Which of 12 films with (001) faces that contain oxygen has a surface energy of 2.19 J/m², within 0.06 J/m²? We answer this by calculating one candidate at a time with PBEsol in VASP 6.6.1.

Previous calculations provide the mean nearest-neighbour distance of all candidates, and we summarise them in the table that follows.

```
candidate     crystal structure    film  mean nearest-neighbour distance (Å)
OsO2(001)                rutile   6.4 Å                                1.882
LiGaO2(001)            P4_12_12   6.4 Å                                1.821
WPbO4(001)               I4_1/a   6.0 Å                                1.929
ZrTiO4(001)                C2/m   7.2 Å                                1.926
LiAlO2(001)            P4_12_12   9.4 Å                                1.767
Al2SiO5(001)               Cmcm  13.6 Å                                1.770
ZnWO4(001)                 P2/c  12.3 Å                                1.861
GeO2(001)                rutile  11.6 Å                                1.836
SiGeO4(001)              P2_1/c   7.0 Å                                1.704
LiTiO2(001)            I4_1/amd   6.3 Å                                1.994
Fe2CoO3(001)             I4/mmm   6.3 Å                                2.059
LaGaO3(001)                Pnma   8.3 Å                                2.023
```

To guide the choice, we rely on a trend seen in earlier results for films with (001) faces that contain oxygen: where the mean nearest-neighbour distance is larger, the surface energy is mostly lower. For LaGaO3(001), the first candidate, the surface energy is 1.18 J/m². The value falls short of the target. A candidate with a smaller mean nearest-neighbour distance is GeO2(001) (1.836 Å), and its result is 2.18 J/m². This value matches the target of 2.19 J/m², so the crystal is the one sought, and we stop here.